For SrCa2F6 (I4/mmm), I look for the strain along [100] under uniaxial stress that brings the band gap to 7.06 eV, with a tolerance of 0.01 eV. Each run is a PBE calculation in FLEUR. All structures come from an earlier relaxation with PBEsol. I can only run the calculation at the following settings: -1.5, 0, +1.5 and +3 %.

A run at 0 % comes first, and it yields 7.15 eV. Since the result lies above the target and one run says nothing about the direction, I add a run at -1.5 %, which gives 7.16 eV. The last step went the wrong way, so I try +1.5 %, on the other side. It gives 7.11 eV. The change was in the right direction, though not large enough. A run further on, at +3 %, yields 7.06 eV. That is close enough to the target of 7.06 eV, and I stop after four runs.